For Pb3O4 (Pbam), the question is which biaxial strain in the (100) plane yields a density of 9.781 g/cm³, within 0.020 g/cm³. The answer is sought through PBEsol calculations performed with the unnamed plane-wave code. Only the settings -1.5, -0.75, 0, +0.75 and +1.5 % are accessible to the calculations.

Starting at −0.75 %, the value obtained is 9.901 g/cm³.

At this stage the result is too high. It is known that stretching a crystal usually lowers its density. The search therefore moves to +0.75 %, where the value is 9.685 g/cm³.

From the last two runs, a linear estimate puts the target at approximately +0.08 %. The nearest setting that can be used is 0 %, which gives 9.792 g/cm³.

This meets the target within the tolerance. The search concludes after three runs.